For TiNbSi2C4 (P3m1), the mean nearest-neighbour distance should come to 1.936 Å, within 0.001 Å. Calculations with PET-OMAD-S in UPET determine the biaxial strain in the (0001) plane needed. Calculations are available only at the following settings: -2.4, -1.6, -0.8 and 0 %.

Starting at 0 %, the run gives 1.942 Å. So far the result is too high. It is known that stretching a crystal usually moves its atoms apart. The search therefore continues with -1.6 % and obtains 1.930 Å. A straight line through the last two runs reaches the target at about -0.80 %. The nearest available setting is -0.8 %, which gives 1.936 Å. The search is complete, since the result now meets the target of 1.936 Å within the tolerance. It used three runs.